Picking one of the crystals of space group Cmmm by its density of states near the Fermi level

The task is to find, among 16 crystals of space group Cmmm, a crystal with a density of states near the Fermi level of 1.442 states/eV per atom give or take 0.010 states/eV per atom. We work through the candidates one by one, using revPBE in SIESTA 5.4.2. For each candidate, the mean nearest-neighbour distance is already known from earlier calculations. The values are collected in the following table.

```
candidate,mean nearest-neighbour distance (Å)
TaNb,2.883
VWO4,1.977
TaVO4,2.005
TaMo,2.772
TaWO4,2.016
NbW,2.812
Zr2InNiAu,2.723
WMo,2.757
TiSi,2.647
TiWO4,1.998
HfWO4,2.054
TaNbO4,2.038
NbMo,2.792
TaIrO4,2.020
NbVO4,2.010
NbWO4,2.015
```

For crystals of space group Cmmm, earlier results point to a simple trend: the mean nearest-neighbour distance and the density of states near the Fermi level tend to rise together, so a larger mean nearest-neighbour distance mostly means a higher density of states near the Fermi level. That trend guides our choice.

We begin with HfWO4, which gives 0.790 states/eV per atom.

We are too low, which points to a crystal with a larger mean nearest-neighbour distance. With 2.883 Å, TaNb fits, and it gives 1.446 states/eV per atom.

With that, this crystal meets the target of 1.442 states/eV per atom, and no further candidates need checking.